We want to find the pressure at which BaMnAsP (I4/mmm) has a maximum atomic spin moment of 2.689 μB, give or take 0.020 μB. To find it, we run PBEsol in VASP 6.6.1. We can only run the calculation at a fixed set of settings, namely 0, 0.5, 1 and 2 GPa.

The first run, at 0 GPa, gives 2.816 μB. So the opening run was at the edge of the range, and it gave too high a value. There is no room to go further out, which means every remaining candidate is on one side. We take 0.5 GPa next and get 2.772 μB. Using a straight line through the two latest runs, we'd expect the target at about 1.44 GPa. We run the nearest setting, 1 GPa, and get 2.726 μB. Right direction, not far enough. So we continue to 2 GPa and get 2.631 μB. Here we run out of settings. The target, 2.689 μB, falls between the results for 1 GPa and 2 GPa, which sit next to each other in the list, yet both miss the tolerance. The nearest is 1 GPa with 2.726 μB, and a linear estimate between them puts the target at roughly 1.39 GPa.